# Adjustment of biaxial strain in the (0001) plane to reach a target strain normal to the plane in WP (WC type)

The aim is to determine at which biaxial strain in the (0001) plane the strain normal to the plane of WP (WC type) reaches -1.12 %, within 0.20 %. This is addressed with calculations at the WC level in Quantum ESPRESSO 7.5. Calculations are available only at -3, -1.5, +1.5 and +3 %.

Initially, a run is made at -3 %. It returns 2.22 %.

So far the result is too high. It is known that a crystal that is stretched in a plane usually gets thinner across it. The search therefore moves to +1.5 %, and the result there is -1.01 %.

The value is thus close enough to the target of -1.12 %, and the search concludes.